### Search among crystals with the rock-salt structure for a target lattice parameter a

This section records a search among 8 crystals with the rock-salt structure for one with a lattice parameter a of 6.24 Å, within 0.07 Å. Each candidate was calculated in turn with r2SCAN+D3(BJ) in VASP 6.6.1. I already had the mean atomic mass for each candidate, as given below.

| candidate | mean atomic mass (u) |
|---|---|
| LaS | 85.5 |
| InTe | 121.2 |
| CaO | 28.0 |
| AgCl | 71.7 |
| MgO | 20.2 |
| LiC | 9.5 |
| MoN | 55.0 |
| LaP | 84.9 |

Among crystals with the rock-salt structure, earlier results show that those with a higher mean atomic mass mostly have a larger lattice parameter a. I used this to guide the choice.

For the first candidate, LaP, the lattice parameter a is 6.04 Å. Too low, so I looked for a higher mean atomic mass and took LaS (85.5 u). The result is 5.85 Å. Here the result for LaS went against the rule of thumb, away from the target. Since the mean atomic mass does not settle it, the search continues. Since the result is too low, the next candidate has a higher mean atomic mass. I chose InTe (121.2 u), which gives 6.19 Å. I therefore take this crystal as the answer to the search, after three runs in total.